Using PBEsol in VASP 6.6.1, we look for the biaxial strain in the (001) plane that brings the volume per atom of Zn3CdHgSe5 (Imm2) to 25.186 Å³, within 0.020 Å³. The runs can only be made at the following settings: 0, +1, +2 and +3 %.

As a starting point, we take 0 %. The result is 24.739 Å³. At this point the value is too low. It is known that stretching a crystal usually gives it more volume, so the search moves to +2 %. The result there is 25.060 Å³.

A linear estimate from the last two runs puts the target near +2.8 %. The nearest setting we can use is +3 %. It gives 25.197 Å³. Since this is close enough to 25.186 Å³, the search is complete.